### Exercise: a search through crystals that contain phosphorus for a chosen band gap

Which of 9 crystals that contain phosphorus has a band gap of 5.119 eV, within 0.040 eV? We calculate the band gap with r2SCAN in GPAW, one candidate at a time. Each candidate comes with a known mean atomic mass, shown in this table.

| candidate | mean atomic mass (u) |
|---|---|
| Na4Mg4SbP3 (Cm) | 33.66 |
| MgCuP (P4/nmm) | 39.61 |
| Na2AsPH8O10 (Pm) | 14.54 |
| TaNbP2 (P1) | 83.95 |
| Cu3Sb2P4 (P-43m) | 62.01 |
| AlB3P2N2 (Cm) | 18.67 |
| AlGa2SbP2 (P3m1) | 58.36 |
| KPbP (Imma) | 92.42 |
| CdPbAsP (I2_12_12_1) | 106.38 |

Earlier results tell us something useful here: among crystals that contain phosphorus, the band gap is mostly smaller when the mean atomic mass is higher. The choice of candidates follows this trend. The first candidate is Na4Mg4SbP3, and its band gap comes out as 0.657 eV. Too low. Next is Na2AsPH8O10, whose mean atomic mass is lower, at 14.54 u. Its result is 5.108 eV. We are within the tolerance now, so the search stops here with this crystal after two runs.